# Control of density in Mg (hcp) by pressure

The aim is to find the pressure at which Mg (hcp) has a density of 1.96 g/cm³, within 0.01 g/cm³. The density is calculated with LDA in SIESTA. Calculations are available only at 0, 0.5, 1 and 2 GPa.

A first calculation at 0.5 GPa gives 1.90 g/cm³.
It is known that pressure raises the density. With the value so far too low, the search moves to 2 GPa, which yields 1.96 g/cm³.
The result lies within the tolerance, so the search stops here.